The task is to find the biaxial strain in the (001) plane that brings the density of TiB (Pnma) to 4.594 g/cm³. A deviation of up to 0.005 g/cm³ is accepted. We use PET-OMat-S in UPET 0.3.1. The available settings are -0.5, 0, +0.5 and +1 %. No others can be used.

First, a run at 0 %. It gives 4.561 g/cm³. The value so far is too low. It is known that stretching a crystal usually lowers its density. The next run therefore used −0.5 % and gave 4.597 g/cm³.

The result lies within the tolerance. No further runs are needed. An interpolation between the runs gives about −0.458 % for exactly 4.594 g/cm³.